Problem: at which share of Hf replaced by W does the density of HfO2 (P2_1/c) reach 10.28 g/cm³, within 0.09 g/cm³? Calculations with PBEsol in SIESTA 5.4.2 answer this. Admissible settings: 0, 25, 50, 75 and 100 %. No intermediate values can be computed.

A first calculation at 100 % returns 12.05 g/cm³. The first run lies at a limit of the range, and its result is too high. Only one direction is left. The run at 50 % gives 10.90 g/cm³.

From the last two runs, a straight line puts the target near 23 %. Taking the closest setting, 25 %, gives 10.56 g/cm³. Fitting a straight line to the last two runs gives roughly 4 %. The closest setting is 0 %, where the value is 10.27 g/cm³. The tolerance is met, so no further run is needed.